Using PBEsol in SIESTA, I searched for the strain along [100] under uniaxial stress at which BaSrZr2O6 (P4/mmm) has a density of 5.771 g/cm³, within 0.004 g/cm³. Calculations are possible at -0.75, 0, +0.75 and +1.5 % only, and at no other setting.

At 0 %, the first run gives 5.826 g/cm³. The current value is too high. From physics, stretching a crystal usually lowers its density. The next setting is therefore +0.75 %, and there the value is 5.799 g/cm³. A straight line through the last two runs reaches the target at about +1.53 %. The nearest setting available is +1.5 %, which gives 5.772 g/cm³. This is within the tolerance, so I ended the search here.

The table below lists all runs described above, in the order in which I made them.

| strain (%) | density (g/cm³) |
|---|---|
| 0 | 5.826 |
| 0.75 | 5.799 |
| 1.5 | 5.772 |